Among 10 crystals of three elements, we look for a band gap of 1.20 eV, within 0.09 eV, by computing one candidate at a time with PBE in Quantum ESPRESSO. The candidates and their known mean atomic mass are as follows.

```
candidate            mean atomic mass (u)
B2AsN (P3m1)                        27.64
NaSrP (P-62m)                       47.19
Ni2SbTe2 (P6_3/mmc)                 98.87
FeNiIr2 (P4/mmm)                   124.74
Mg4Zn3O7 (Imm2)                     28.95
MgMnO2 (C2/m)                       27.81
Zr2AlN (P6_3/mmc)                   55.86
HfSnO4 (P4/mmm)                     60.20
BaCaAs (I4/mmm)                     84.11
MgZnF4 (P-42_1m)                    27.61
```

The choice of candidates follows a trend seen in earlier results for crystals of three elements. In these, a higher mean atomic mass usually comes with a smaller band gap.

We start with Ni2SbTe2 and obtain a band gap of 0.00 eV.

To bring the value up, we move to HfSnO4, which has a lower mean atomic mass (60.20 u). Its result is 0.74 eV.

A straight line through the last two results puts the target at a mean atomic mass of about 36.16 u. Of the remaining candidates, Mg4Zn3O7 comes closest (28.95 u) and gives 2.13 eV.

A linear estimate from the last two results places the target near a mean atomic mass of 49.86 u. The nearest remaining candidate, NaSrP with 47.19 u, yields 1.25 eV.

This crystal is therefore the one we look for, and the search ends.